We have been working through 10 crystals of four elements to find one with a bulk modulus of 34 GPa, within 1 GPa, by calculating the bulk modulus of each candidate in turn with PET-MAD-S 1.6+D3(BJ) in UPET 0.3.1. For each of the candidates, the mean nearest-neighbour distance is available from previous calculations, as shown below.

```
candidate    structure  mean nearest-neighbour distance (Å)
W3MoS6O2            Cm                                2.231
Ga3SbAsP          P3m1                                2.428
AlGa3In3As7        R3m                                2.480
YSc4AlN6            Pm                                2.170
ZnAlBS4            I-4                                2.034
Cd3HgSe2S2        Pmm2                                2.570
TiSn3Se4S4        P3m1                                2.586
ZrHfTi2S8         P3m1                                2.489
ZrHfSe2S2         P3m1                                2.594
InSbTe2Se           Cm                                2.848
```

Since earlier work on crystals of four elements found that a larger mean nearest-neighbour distance usually accompanies a lower bulk modulus, the candidates were chosen with this in mind.

A first calculation, for InSbTe2Se, yielded a bulk modulus of 28 GPa.

With the value below the target, we moved to ZrHfSe2S2, whose mean nearest-neighbour distance of 2.594 Å is smaller, and found 34 GPa.

That matches the target of 34 GPa, and the search was complete.